Finding a crystal with the wanted formation energy among crystals that contain aluminium

The target was a formation energy of −1.67 eV/atom, within 0.10 eV/atom, and the candidates were 11 crystals that contain aluminium. I calculated them one at a time with r2SCAN in VASP 6.6.1. Values of mean nearest-neighbour distance for all candidates were available from earlier calculations, as follows:

| candidate | structure | mean nearest-neighbour distance (Å) |
|---|---|---|
| GaAlAs2 | Pmn2_1 | 2.45 |
| Al2CuRh | P4/mmm | 2.57 |
| AlIn2SbAs2 | P3m1 | 2.59 |
| LuScAl2O6 | I-42m | 1.93 |
| CsAlTeS | Pmm2 | 2.66 |
| TiTaAl3Co3 | R-3m | 2.63 |
| TaAl10W | P312 | 2.75 |
| AlGa2InSb4 | Cm | 2.68 |
| LaLuAl2O6 | P2_1/c | 1.86 |
| AlGaCu2Se2O2 | C2 | 2.07 |
| ScAlN2 | P3m1 | 1.94 |

I relied on a trend seen in earlier results for crystals that contain aluminium: a larger mean nearest-neighbour distance mostly came with a higher formation energy.

1. I started with LaLuAl2O6, which gave −3.41 eV/atom.
2. That was too low, so I took a crystal with a larger mean nearest-neighbour distance next: GaAlAs2, with a mean nearest-neighbour distance of 2.45 Å. It gave −0.54 eV/atom.
3. Since the value was too high, I went for AlGaCu2Se2O2, with a smaller mean nearest-neighbour distance of 2.07 Å. It came out at −1.09 eV/atom.
4. The result was above the target, so the next candidate needed a smaller mean nearest-neighbour distance. I chose LuScAl2O6 (1.93 Å), which gave −3.51 eV/atom.
5. A straight line through the last two results put the target at a mean nearest-neighbour distance of about 2.04 Å. Of the crystals left, ScAlN2 came nearest (1.94 Å), and it gave −1.69 eV/atom.

With this crystal inside the tolerance, the search was complete after five runs.